Which of 12 crystals of space group P2/m that contain oxygen has an electronic permittivity of 4.3, within 0.1? The electronic permittivity is calculated for one candidate at a time, with PBEsol in VASP 6.6.1. Earlier calculations give the minimum direct gap for each candidate, as shown below.

| candidate | minimum direct gap (eV) |
|---|---|
| Ti3GeO8 | 1.57 |
| Li2GaInO4 | 2.81 |
| Mg4HfSnO8 | 3.52 |
| AlGaCu2O4 | 1.47 |
| SiGe3O8 | 2.20 |
| SiGe2SnO8 | 1.72 |
| Mg4TiSnO8 | 2.82 |
| Mg4ZrSnO8 | 3.50 |
| SiGeSn2O8 | 1.43 |
| TiGe3O8 | 1.30 |
| Si3GeO8 | 3.84 |
| Si3SnO8 | 2.98 |

For crystals of space group P2/m that contain oxygen, earlier results indicate that a larger minimum direct gap mostly goes with a lower electronic permittivity, and the choice of candidates is guided by this.

We begin with Si3SnO8, which gives 3.8. Too low. We move to a smaller minimum direct gap and take Li2GaInO4, whose minimum direct gap is 2.81 eV. The result is 4.0. This is too low, so a crystal with a smaller minimum direct gap is chosen next: SiGe3O8, with a minimum direct gap of 2.20 eV. It gives 4.1. The value is below the target, which points to a smaller minimum direct gap. Accordingly, Ti3GeO8 (minimum direct gap 1.57 eV) is calculated and gives 6.9. Too high. We move to a larger minimum direct gap and take SiGe2SnO8, whose minimum direct gap is 1.72 eV. The result is 4.3. The result falls within the tolerance, and the search among the crystals stops here after five runs.